The mean nearest-neighbour distance of YSe (rock salt) should come to 2.841 Å, within 0.001 Å. The pressure that achieves this is sought with PBEsol in VASP 6.6.1. At 0, 0.5, 1 and 1.5 GPa a run is possible, and at no other setting.

Run one: 0 GPa, giving 2.846 Å. So far the result is too high, and pressure usually brings the atoms closer together. That points to 1 GPa, which gives 2.835 Å. Drawing a straight line through the last two results puts the target at about 0.45 GPa. The run at 0.5 GPa, the nearest setting, gives 2.841 Å. That is within the tolerance of the target, so the search ends.